At which biaxial strain in the (001) plane does AlP (zinc blende) have a minimum direct gap of 3.750 eV? We accept a deviation of 0.020 eV. The calculations use HSE06 in VASP. The crystal structures were relaxed beforehand with another method, PBE. The available settings are -1.6, -0.8, 0, +0.8 and +1.6 %. No other values can be used.

The first run is at 0 %. It gives 3.997 eV.

The result is above the target. To find the direction, we run at +1.6 %. This gives 3.746 eV.

This is close enough to 3.750 eV. We stop after two runs.